**Shear modulus among crystals that contain phosphorus**

Search across 12 crystals that contain phosphorus. Target shear modulus: 77.5 GPa ± 1.0 GPa. Each candidate is run with SevenNet-0 in SevenNet.

Mean nearest-neighbour distance of the candidates, from earlier calculations:

```
candidate   structure  mean nearest-neighbour distance (Å)
Ga2SbP          P-4m2                                 2.48
Al4AsP3            Cm                                 2.39
Nb6PC5          P-31m                                 2.26
LiLaGeP2         Pmmm                                 2.66
Al3Ga2P4N          Cm                                 2.21
Ga4As3P          Amm2                                 2.43
B2PN              R3m                                 1.69
AlGa5As5P        P3m1                                 2.46
Li2Mg2PN          R3m                                 2.27
Ga2In4As5P         C2                                 2.56
In4As3P          Amm2                                 2.62
Ga5InAs5P          P1                                 2.46
```

Among crystals that contain phosphorus, earlier results link a larger mean nearest-neighbour distance to a lower shear modulus in most cases. The search uses this to pick the next candidate. The first crystal calculated is Nb6PC5, with a shear modulus of 39.7 GPa. Result too low. Next candidate B2PN, mean nearest-neighbour distance 1.69 Å, smaller than before. Result 77.7 GPa. This crystal meets the target within tolerance. The search stops here.